The task is to find, among 11 crystals that contain magnesium, one with a Debye temperature of 482 K (within 20 K). Candidates are calculated one by one using MACE-MPA-0 in MACE 0.3.16. The mean atomic mass of each candidate is known in advance and listed here.

| candidate | structure | mean atomic mass (u) |
|---|---|---|
| MgBe3O4 | I-42m | 14.42 |
| Mg2In2HgBi | Pm | 114.64 |
| MgCdSeS | Pmm2 | 61.94 |
| MgCu4P2 | P4_2/mnm | 48.63 |
| MgSi2O4 | Imma | 20.64 |
| MgCdO2 | R3m | 42.18 |
| MgSc2In2CdO8 | Pm | 41.73 |
| CaMgAl4O8 | F-43m | 21.45 |
| BaMg2Bi2 | P-3m1 | 120.78 |
| Mg2Hf | cubic Laves | 75.70 |
| Mg4BeSe5 | I-4 | 50.11 |

In earlier results for crystals that contain magnesium, the Debye temperature was mostly lower where the mean atomic mass was higher. This helps decide which candidate to try. The first candidate is Mg4BeSe5. Its Debye temperature comes out at 297 K. Since the result is too low, we turn to CaMgAl4O8, which has a lower mean atomic mass (21.45 u). It gives 657 K. By a linear estimate, the target needs a mean atomic mass of about 35.38 u. Among the remaining crystals, MgSc2In2CdO8 is closest at 41.73 u. Its result is 390 K. After three runs, nothing fits. Judging from the results and the search rule, the mean atomic mass we need should lie between 21.45 u and 41.73 u, and no candidate left to try has a value there. Nearest was MgSc2In2CdO8, with 390 K.